In (bcc): solving for the share of In replaced by Sn at a given density

The task is to find the share of In replaced by Sn that puts the density of In (bcc) at 7.195 g/cm³, with a tolerance of 0.010 g/cm³. We calculate with PBE, using GPAW 26.7.0. The available settings are 0, 25, 50 and 100 %. There are no runs at any other setting.

At 0 %, the result is 6.899 g/cm³.

We started at one end of the settings and landed too low. So the search continues on the only side left, with 50 %, giving 7.070 g/cm³.

A straight line through the last two runs reaches the target at about 87 %. The nearest available setting is 100 %, which gives 7.194 g/cm³.

That is within the tolerance, so the search stops here.